The aim is to find the share of V replaced by Sn that brings the mean nearest-neighbour distance of VO2 (rutile) to 2.094 Å, within 0.009 Å. This is done by a sequence of calculations with AM05 in SIESTA 5.4.2. The settings open to calculation are restricted to 0, 25, 50, 75 and 100 %.

At 25 %, the first run yields 1.930 Å. The result lies below the target, and one run does not indicate the direction of change. A second run is therefore made at 0 %, giving 1.905 Å. The value moved away from the target. A run on the other side, at 50 %, follows and yields 1.936 Å.

The direction of the last step was correct, but its size was too small. At 75 %, further along, 1.989 Å is obtained. The change was in the right sense but insufficient. A run further on, at 100 %, follows and yields 2.093 Å. The tolerance is thereby met, and no further runs are needed.